Adjusting share of As replaced by P to reach a set density for GaAlAs2 (Cm)

Calculations with r2SCAN in VASP 6.6.1 are used to find the share of As replaced by P at which the density of GaAlAs2 (Cm) equals 4.5 g/cm³ to within 0.1 g/cm³. No settings other than 0, 33.3, 50, 83.3 and 100 % can be run.

The initial calculation is made at 50 % and returns 3.9 g/cm³.

Too low. With one point the trend is unknown, so 0 % is tried next, giving 4.5 g/cm³.

0 % gives 4.5 g/cm³, which is within tolerance. The search is complete after two runs.